The task was to find the biaxial strain in the (001) plane at which the mean nearest-neighbour distance of Co3Ni5B4 (Amm2) reached 2.057 Å, within 0.001 Å. This was determined with PBE calculations in Quantum ESPRESSO 7.5. The calculations could be set up at -3, -2, -1 and 0 % and at no other settings.

A first calculation at 0 % returned 2.078 Å. It was known that stretching a crystal usually moves its atoms apart. As the current value was too high, the search moved to -2 %, which gave 2.062 Å. The last two runs, joined by a straight line, indicated about -2.6 %. At -3 %, the closest available, the result was 2.057 Å. The tolerance was met, and the search ended here.